## A crystal with a chosen linear thermal expansion coefficient at 300 K from among crystals that contain platinum

Which of 13 crystals that contain platinum has a linear thermal expansion coefficient at 300 K of 6 ×10⁻⁶/K, within 1 ×10⁻⁶/K? We calculate the linear thermal expansion coefficient at 300 K one candidate at a time with PET-OMAD-S in UPET. For each candidate, the Debye temperature is already known from earlier calculations:

| candidate | structure | elastic Debye temperature (K) |
|---|---|---|
| Ga3Pt2 | P-3m1 | 251.9 |
| InPt3 | Cu3Au type | 243.9 |
| PtSnO4 | P2/m | 455.1 |
| PtSn2 | fluorite | 138.8 |
| CuPtSb2 | P-3m1 | 221.1 |
| Al2CuPt | P2/m | 347.3 |
| PtP2 | Pa-3 | 434.9 |
| YPtBi | half-Heusler | 229.8 |
| LiAl2Pt | Heusler | 354.1 |
| ZrPt3 | Cu3Au type | 323.7 |
| Cu6AuPt | Fm-3m | 304.3 |
| YSc3Pt4Sb4 | P-43m | 286.8 |
| AlPt5P | P4/mmm | 295.7 |

Among crystals that contain platinum, a higher Debye temperature has mostly gone with a smaller linear thermal expansion coefficient at 300 K in earlier results. We use this to pick candidates.

We start with ZrPt3, which gives 9 ×10⁻⁶/K. The result is above the target. Next is PtP2, with a higher Debye temperature of 434.9 K, giving 5 ×10⁻⁶/K. This is the crystal we were after, which completes the search.